We used UPET with PET-MAD-S 1.6 to work out which share of Zn replaced by Mg gave ZnSiN2 (Pna2_1) a lattice parameter a of 5.254 Å, allowing 0.002 Å either way. Only the settings 0, 25, 50, 75 and 100 % are admissible for the calculations.

Our first try was at 75 %, which came out at 5.265 Å. Since the result was too high and one run said nothing about the direction, the next run went at 50 %. It came out at 5.253 Å. That fell inside the tolerance, and we were done after two runs.